Sought: the share of Nb replaced by W at which the volume per atom of Nb (bcc) reaches 16.2 Å³, within 0.1 Å³. This is answered by calculations with PBE in VASP 6.6.1. Runs are restricted to the settings 0, 25, 50, 75 and 100 %.

A first run at 75 % gives 16.5 Å³. The result exceeds the target. To learn the direction, a second run is made at 100 %. It gives 16.2 Å³. This is within the tolerance of the target, and the search ends.